Which of 8 crystals that contain iron has a mean nearest-neighbour distance of 2.03 Å, within 0.02 Å? The mean nearest-neighbour distance is calculated with PET-OMat-S in UPET 0.3.1, one candidate at a time. The table below gives the known mean atomic mass of each candidate.

```
candidate  structure  mean atomic mass (u)
BaFe2SnO6     P4/mmm                  46.4
GaFe3          Fm-3m                  59.3
Hf3Fe8W         P3m1                  97.2
FeCoNiPt          Cm                  92.1
AlFe2B2         Cmmm                  32.1
Y2MnFeO6       Fm-3m                  38.5
MnFe3           P2/m                  55.6
Mn4Fe5Pt      P4/mmm                  69.4
```

The choice is guided by a trend seen earlier for crystals that contain iron: those with a higher mean atomic mass tend to have a larger mean nearest-neighbour distance. The first candidate is BaFe2SnO6, with a mean nearest-neighbour distance of 2.11 Å. Above target. Next is Y2MnFeO6, chosen for its lower mean atomic mass (38.5 u), and it gives 2.06 Å. Joining the last two results with a straight line suggests a mean atomic mass near 33.8 u. Among those left, AlFe2B2 is nearest with 32.1 u. It comes out at 2.00 Å. The search ends without a match. Based on the results so far and the rule guiding the search, the wanted crystal should have a mean atomic mass between 32.1 u and 38.5 u, but none of the untried candidates falls in that range. The closest result was AlFe2B2's, at 2.00 Å. This took three runs in total.